Calculations with PBE, performed in Quantum ESPRESSO 7.5, are used to determine the pressure at which the density of YAl2Si2 (P-3m1) equals 3.435 g/cm³ to within 0.010 g/cm³. Calculations are available only at the following settings: 0, 2, 4, 6 and 8 GPa.

The search begins at 0 GPa, where the result is 3.285 g/cm³. So far the value is too low. It is known that pressure raises the density. The search therefore moves to 4 GPa, and the result is 3.440 g/cm³. This agrees with the target of 3.435 g/cm³ within the tolerance, and the search ends after two runs. Interpolated between the runs, the setting that gives exactly 3.435 g/cm³ lies near 3.87 GPa.